The aim was to identify, among 16 crystals that contain titanium, a crystal whose Debye temperature equals 767 K to within 20 K. Calculations at the PBEsol level were run with Quantum ESPRESSO for one candidate at a time. From earlier calculations, the following values of volume per atom are available for the candidates.

```
candidate   structure  volume per atom (Å³)
Ti2N2O         Cmc2_1                16.238
TiMo3          P4/mmm                15.192
TiNbN2         P4/mmm                 9.948
Ti4Al3Cu       I4/mmm                15.188
TiRu6W         P4/mmm                13.850
TiAl2Pt        P4/mmm                15.014
Ti3Hg      Cu3Au type                16.956
KLaTi2O6        Fm-3m                11.689
Ti3PbB          Pm-3m                15.926
TiNiSi          P-62m                12.787
HfTi2N3        I4/mmm                10.132
HfTi3C4        P4/mmm                10.562
TiMoN2           Imm2                 9.581
ZrTi3N4         Pm-3m                10.034
TiMoN            P3m1                11.933
TiVRu2        Heusler                13.582
```

Since, for crystals that contain titanium, a larger volume per atom has mostly been accompanied by a lower Debye temperature in earlier results, candidates are chosen with this in view. TiMo3 was calculated first, yielding a Debye temperature of 400 K. Since the last result was too low, a candidate with a smaller volume per atom was taken. For TiNbN2 (9.948 Å³), 766 K was obtained. The target of 767 K is thus met within the tolerance, and the search is concluded after two runs.